The target was a change in volume per atom of 3.3 %, within 0.1 %, among 15 bismuth-doped crystals. Each candidate was calculated separately with PBE in VASP.

Earlier calculations had already given the distance to the site's neighbours of every candidate. These values were as follows.

| candidate | crystal structure | defect | mean distance to neighbours (Å) |
|---|---|---|---|
| Mn2Cd3Te5 | R3m | Bi-doped, cell of 30 atoms | 2.80 |
| Cd6SeS5 | P3m1 | Bi-doped, cell of 36 atoms | 2.82 |
| Si4Ge | Imma | Bi-doped, cell of 30 atoms | 2.67 |
| ZrHfTiN3 | P3m1 | Bi-doped, cell of 24 atoms | 2.41 |
| GePbO4 | Cmmm | Bi-doped, cell of 24 atoms | 2.19 |
| Ga3SbAs2 | P3m1 | Bi-doped, cell of 36 atoms | 2.71 |
| GeSnO4 | P2/c | Bi-doped, cell of 24 atoms | 2.18 |
| Cs2LiLuCl6 | Fm-3m | Bi-doped, cell of 40 atoms | 2.72 |
| Sr2CoH6 | Fm-3m | Bi-doped, cell of 36 atoms | 2.70 |
| Si3Ge4Pb | Amm2 | Bi-doped, cell of 32 atoms | 2.72 |
| HfTiCN | P4/mmm | Bi-doped, cell of 32 atoms | 2.40 |
| SnSe2 | I4_1/amd | Bi-doped, cell of 24 atoms | 2.91 |
| CdHg3Te2Se2 | Cmm2 | Bi-doped, cell of 32 atoms | 2.86 |
| Hf2SiSnO8 | Pmmm | Bi-doped, cell of 36 atoms | 2.25 |
| Sn2SeS3 | Ima2 | Bi-doped, cell of 24 atoms | 2.81 |

Among bismuth-doped crystals, a larger distance to the site's neighbours had mostly gone with a smaller change in volume per atom in earlier results, and the candidates were chosen accordingly.

1. The first candidate, Bi-doped Sn2SeS3, gave a change in volume per atom of 1.9 %.
2. A result that low called for a smaller distance to the site's neighbours. The next candidate, Bi-doped Si4Ge, with a distance to the site's neighbours of 2.67 Å, gave 2.0 %.
3. This was too low, so a crystal with a smaller distance to the site's neighbours came next: Bi-doped ZrHfTiN3, with 2.41 Å. It gave 3.5 %.

The search ended without a match. From the results so far and the rule that guided the search, the wanted crystal was expected to have a distance to the site's neighbours between 2.41 Å and 2.67 Å, but none of the untried candidates fell in that range. The closest result was that of Bi-doped ZrHfTiN3, at 3.5 %.